**Finding a crystal with a given minimum direct gap among sheets that contain bismuth**

We searched 14 sheets that contain bismuth for one with a minimum direct gap of 1.88 eV, within 0.04 eV, computing the minimum direct gap of each candidate in turn with r2SCAN+D3(BJ) in the unnamed code.

The table below lists the mean nearest-neighbour distance of each candidate, as known from earlier calculations.

```
candidate                     form  mean nearest-neighbour distance (Å)
Bi2Sb4Te9                 2 layers                                 3.03
BiSbTe3               single layer                                 3.05
GeBiTe3               single layer                                 2.67
Bi3SbTe3Se3           single layer                                 2.91
BiSe2                 single layer                                 2.58
Bi2S2O                single layer                                 2.49
Bi4SeS5               single layer                                 2.60
Bi2Se3                single layer                                 2.77
In2Bi2Sb2Te9          single layer                                 2.97
GaBiTe3               single layer                                 2.91
SiBiTe3                   2 layers                                 2.61
BiSbTeSe2     parallel, Se over Se                                 2.90
AgBiP2Se6                 3 layers                                 2.33
LuBiS2O               single layer                                 2.44
```

For sheets that contain bismuth, earlier results show a smaller minimum direct gap mostly where the mean nearest-neighbour distance is larger, so this trend guides the search.

A first calculation for BiSe2 yields a minimum direct gap of 1.67 eV.

The value is below the target, and the next candidate therefore has a smaller mean nearest-neighbour distance. For Bi2S2O, with 2.49 Å, the result is 1.15 eV.

The result for Bi2S2O moved away from the target, against the rule of thumb, so the mean nearest-neighbour distance is clearly not all that counts. We continued the search nonetheless. Since the result is too low, we chose AgBiP2Se6, whose mean nearest-neighbour distance is smaller at 2.33 Å, and obtained 1.86 eV.

That is close enough to the target, 1.88 eV, and the search ends with this crystal after three runs.